Among 11 crystals that contain lanthanum, one with a band gap of 4.55 eV, within 0.20 eV, is sought. Calculations use PBEsol0 in VASP, for one candidate at a time. The crystal structures had been relaxed with PBEsol before these calculations.

Each candidate is listed below with its known mean atomic mass.

```
candidate	structure	mean atomic mass (u)
La3AgAu2O6	C2/m	84.5
LaPtSb	half-Heusler	151.9
BaLaBiI8	C2	136.4
La3Ti2N3O4	I-4m2	51.5
LaNdO3	P3m1	66.2
LaPtBi	half-Heusler	181.0
La4Hf3O12	R-3	67.5
La3ReO8	Cmcm	60.9
LaCuSeO	P4/nmm	74.4
LaAlO3	R-3c	42.8
Ba2LaTaO6	C2/m	69.1
```

The choice follows a trend seen in earlier results for crystals that contain lanthanum. Those with a higher mean atomic mass mostly have a smaller band gap. First comes LaAlO3. Its result is 6.21 eV. This is too high. So a crystal with a higher mean atomic mass is next: La3AgAu2O6, with a mean atomic mass of 84.5 u. It gives 4.46 eV. This is the crystal that was sought.